Mean nearest-neighbour distance of Te (P3_121) as a function of strain along [1-100] under uniaxial stress, and where it meets the target

At what strain along [1-100] under uniaxial stress does the mean nearest-neighbour distance of Te (P3_121) come to 2.9084 Å, within 0.0004 Å? The runs below, done with PBE+D3(BJ) in GPAW, answer this. Keep in mind that we can run it at 0, +1, +2 and +3 %, and at no other setting.

Starting at +1 %, the result was 2.9062 Å.

This is below the target, but a single run doesn't show which way to move. A second run at +2 % gave 2.9034 Å.

Going by a straight line through the last two points, the target should be reached near +0.2 %. The nearest available setting, 0 %, gave 2.9086 Å.

This result is close enough to 2.9084 Å, so no further runs are needed. The search took three runs in total.